Calculations with PET-OMAD-S in UPET 0.3.1 search 13 crystals of space group R-3m for a linear thermal expansion coefficient at 300 K of 18.56 ×10⁻⁶/K, within 0.70 ×10⁻⁶/K. One candidate is calculated at a time. The bulk modulus of every candidate is known from earlier calculations. It is listed in the following table.

| candidate | bulk modulus (GPa) |
|---|---|
| AgBiTe2 | 50.4 |
| LiCoO2 | 155.5 |
| ScGaIn2N4 | 187.5 |
| Ni3Pb2S2 | 66.4 |
| K4ZnAs2 | 15.4 |
| ZrV2B6 | 236.4 |
| CdGeN2 | 183.0 |
| Sr2PI | 29.2 |
| Ca2PCl | 37.1 |
| SiGe | 75.9 |
| MgZnO2 | 174.7 |
| Ba2PCl | 29.3 |
| InAlN2 | 199.6 |

The search was guided by earlier results for crystals of space group R-3m. In these, the linear thermal expansion coefficient at 300 K is mostly smaller where the bulk modulus is higher.

The search starts with InAlN2. The result is 12.17 ×10⁻⁶/K.

This is too low. A crystal with a lower bulk modulus is next. This is LiCoO2, with a bulk modulus of 155.5 GPa. It gives 12.67 ×10⁻⁶/K.

This lies below the target. A lower bulk modulus is needed. SiGe has 75.9 GPa and gives 4.40 ×10⁻⁶/K.

Contrary to the rule of thumb, SiGe gives a result further from the target. The bulk modulus does not account for everything. The search continues. With the result too low, Sr2PI is calculated next, as its bulk modulus of 29.2 GPa is lower. The value obtained is 21.70 ×10⁻⁶/K.

The last two results define a straight line. It reaches the target near a bulk modulus of 37.7 GPa. Ca2PCl, with 37.1 GPa, is closest. It yields 22.64 ×10⁻⁶/K.

For Ca2PCl, the value went the wrong way. So the bulk modulus alone does not decide the result. The search goes on. Since the result is too high, we moved to a higher bulk modulus and calculated Ni3Pb2S2 (66.4 GPa), obtaining 18.65 ×10⁻⁶/K.

This crystal is the one sought. The search needed six runs in total.